The question addressed was which of 12 films that contain oxygen attains an electron affinity of 4.640 eV, within 0.100 eV. The electron affinity was calculated successively for single candidates, using MS2 with GPAW. All structures had been relaxed previously, using PBEsol. For each candidate, the band gap was determined in earlier calculations. These values are listed in the following table.

```
candidate        crystal structure                    film  band gap (eV)
SiO2(100)                   rutile                  10.5 Å           5.26
In2O3(0001)                   R-3c                   9.7 Å           1.68
Al2Ga2GeO8(001)               C2/m                  22.9 Å           1.81
ZrTiO4(100)                   C2/m                  12.1 Å           3.47
ZnO(100)                  P4_2/mnm                  11.0 Å           0.99
AlGaO3(10-11)                  R-3                   8.1 Å           3.12
Ti3S2O4(001)                     –   7 Å, S at the surface           1.37
LaCuTeO(100)                P4/nmm                   8.3 Å           1.20
TiGeO4(001)                 I4_1/a                  10.2 Å           2.95
Sc2O3(100)                    C2/m                  11.3 Å           4.22
Ti3Se2O4(001)                    –  7 Å, Se at the surface           0.87
TiO2(001)                        –   7 Å, O at the surface           1.92
```

Earlier results for films that contain oxygen show that those with a larger band gap mostly have a smaller electron affinity. This is used to guide the choice of candidates.

1. The first candidate was LaCuTeO(100), for which an electron affinity of 1.908 eV was obtained.
2. A result below the target was obtained, so Ti3Se2O4(001) was selected, having a smaller band gap of 0.87 eV. The calculation gave 5.482 eV.
3. Drawing a straight line through the previous two results pointed to a band gap of about 0.95 eV. Among those left, ZnO(100) (0.99 eV) was closest. Its result was 4.701 eV.

The target of 4.640 eV is thus met within the tolerance, and the search is concluded after three runs.